A band gap of 2.30 eV, within 0.20 eV, is sought among 11 crystals of space group Imm2. Candidates are calculated one after another with mBJ in VASP. Before the calculations, all structures were relaxed with PBE.

For all candidates, the mean atomic mass is known in advance. The values are as follows.

| candidate | mean atomic mass (u) |
|---|---|
| Zn3Cd4Te7 | 110 |
| Al3As2P | 44 |
| HfSi4C5 | 35 |
| Al2Ga3As3N2 | 52 |
| HfAl2PbO6 | 54 |
| Na2Bi2SeO3 | 74 |
| Al2GaSb3 | 81 |
| GeSb2Te3Se | 111 |
| Al2InAs2P | 58 |
| Mg2Zn3O5 | 32 |
| AlB2N3 | 15 |

For crystals of space group Imm2, earlier results link a higher mean atomic mass with a smaller band gap in most cases. The choice of the next candidate followed this rule.

The first candidate is HfAl2PbO6. Its band gap is 4.20 eV.

This lies above the target. A higher mean atomic mass is needed. Al2GaSb3 has 81 u and gives 1.39 eV.

From the last two results, a linear estimate gives a mean atomic mass of about 72 u. The next candidate is Na2Bi2SeO3, with 74 u. It gives 2.25 eV.

The crystal meets the condition. The search took three runs.